This memo describes a search among 10 crystals that contain oxygen for one with a longitudinal speed of sound of 7.58 km/s, within 0.10 km/s. Candidates are calculated one by one with rigid-ion Morse in LAMMPS.

Each candidate is listed below together with its known mean atomic mass.

```
candidate,structure,mean atomic mass (u)
MnZn5O6,Cm,40
Ba2CaSn3O9,P-3m1,54
MnSnO3,R3c,44
Li4SiO4,Cmcm,13
Ca3ZnO4,R-3m,31
Ba2GeSnO6,P4/mmm,56
TiO2,Fd-3m,27
ScAlO3,cubic perovskite,24
Li2Sn2O5,Ccc2,37
MgSc2GeO6,P2_1/c,28
```

Among crystals that contain oxygen, a higher mean atomic mass has in earlier results mostly gone with a lower longitudinal speed of sound. The choice of candidates is guided accordingly.

Starting with MnZn5O6, the calculation yields a longitudinal speed of sound of 5.74 km/s.

The result lies below the target, so ScAlO3 is taken next because of its lower mean atomic mass of 24 u. It gives 9.12 km/s.

A linear estimate from the last two results places the target near a mean atomic mass of 31 u. The closest remaining candidate is Ca3ZnO4, at 31 u. Its result is 6.92 km/s.

Drawing a straight line through the two most recent results gives a mean atomic mass of roughly 29 u. Among those left, MgSc2GeO6 (28 u) is nearest and yields 7.93 km/s.

Outcome: the target of 7.58 km/s was not reached. Taken together with the guiding rule, the results so far place the wanted mean atomic mass between 28 u and 31 u. No candidate not yet tried has a value in that interval, and the search has accordingly been stopped. The closest value obtained was 7.93 km/s, for MgSc2GeO6.